Which of 8 crystals of space group P422 reaches a mean nearest-neighbour distance of 2.86 Å, to within 0.04 Å? Candidates are calculated in turn with PET-OMAD-S in UPET.

The table gives the known mean atomic mass of every candidate.

| candidate | mean atomic mass (u) |
|---|---|
| K3NaIn4Te8 | 101 |
| ZrMoTe8 | 121 |
| LiAuRh2Pb8 | 172 |
| V2BiSbO8 | 47 |
| ZrHfGe2O8 | 45 |
| TaNbTe8 | 129 |
| ZrHfTi2O8 | 41 |
| TaNbSe8 | 91 |

Within crystals of space group P422, those with a higher mean atomic mass have mostly shown a larger mean nearest-neighbour distance in earlier results, and the selection follows this rule.

First, V2BiSbO8 is calculated, giving a mean nearest-neighbour distance of 1.85 Å.

The value is too low, which points to a higher mean atomic mass. The next candidate, ZrMoTe8 at 121 u, gives 2.85 Å.

With this result the crystal sought is found, and no further candidates are examined.